Screening crystals that contain fluorine by band gap

Which of these 12 crystals that contain fluorine has a band gap of 2.82 eV, to within 0.20 eV? We find out by calculating candidates one after another with WC in Elk. We did not relax the structures in this step. That had already been done with PBE. We already have the mean atomic mass for all candidates, as shown in the table.

```
candidate                  mean atomic mass (u)
Rb2CaMgF6 (Fm-3m)                          34.9
AgHF2 (R-3m)                               36.7
BaSrZn2N2F2 (P4mm)                         52.7
SrCa2F6 (Immm)                             31.3
KMgF3 (cubic perovskite)                   24.1
LiHF2 (R-3m)                               11.5
CsPbF3 (cubic perovskite)                  79.4
BaF2 (fluorite)                            58.4
RbCaF3 (cubic perovskite)                  36.5
KCdF3 (cubic perovskite)                   41.7
RbMgF3 (cubic perovskite)                  33.4
BaCa2F6 (Immm)                             36.8
```

Among crystals that contain fluorine, those with a higher mean atomic mass mostly have a smaller band gap, judging by earlier results. That shapes which candidate we try.

We start with RbMgF3. Its band gap is 6.78 eV. Too high. Next is BaF2, whose mean atomic mass is higher at 58.4 u, and it gives 6.71 eV. Above target, so on to CsPbF3, where the mean atomic mass is higher (79.4 u). It gives 2.88 eV. The search is done, since this crystal is the match. Total: three runs.